At which biaxial strain in the (001) plane does MgSiN2 (I-42d) have a mean nearest-neighbour distance of 1.831 Å? A deviation of up to 0.001 Å is accepted. The search uses PBEsol calculations run in VASP. Runs are possible only at the following settings: -2.4, -1.2, 0, +1.2 and +2.4 %.

The search starts at 0 %. The result is 1.840 Å. Status: the value is too high. Known relation: stretching a crystal usually moves its atoms apart. Next setting: -1.2 %. Result: 1.835 Å. Drawing a straight line through the last two runs puts the target at about -2.2 %. The run is made at -2.4 %, as close as possible. It gives 1.831 Å. With 1.831 Å, the run at -2.4 % matches the target of 1.831 Å. No further runs are needed.